Target: a bulk modulus of 171.12 GPa within 6.00 GPa, among 10 crystals of four elements. Each candidate was calculated individually with MACE-MPA-0+D3(BJ) using MACE.

The candidates and their formation energies, as obtained in earlier calculations, are as follows.

| candidate | formation energy (eV/atom) |
|---|---|
| KNaLi2Te2 (Pccm) | −1.066 |
| ZrHfBr6Cl2 (P1) | −1.805 |
| SrCaHf2O6 (Cmmm) | −3.608 |
| Al2SiGeO7 (Cm) | −2.767 |
| BaSrHf2O6 (Fm-3m) | −3.615 |
| LaLuAl2O6 (P4/mmm) | −3.493 |
| YSc3InN5 (R3m) | −1.581 |
| Ga2In2Sb3As (Pm) | −0.089 |
| LiInSn2O6 (Pmm2) | −1.712 |
| Al2Ga2Sb3P (Pm) | −0.156 |

Among crystals of four elements, a higher formation energy has mostly gone with a lower bulk modulus in earlier results, and the selection was made accordingly. The search starts with Ga2In2Sb3As, which gives 49.98 GPa. To raise the result, a candidate with a lower formation energy was selected: ZrHfBr6Cl2, with −1.805 eV/atom. It gives 12.23 GPa. Contrary to the expected trend, the result for ZrHfBr6Cl2 is further from the target. The formation energy is therefore not all that counts. Further candidates were calculated. To raise the result, a candidate with a lower formation energy was selected: SrCaHf2O6, with −3.608 eV/atom. It gives 164.22 GPa. This is below the target, so a crystal with a lower formation energy was chosen next: BaSrHf2O6, whose formation energy is −3.615 eV/atom. It gives 167.75 GPa. This crystal meets the criterion, and the search stops here.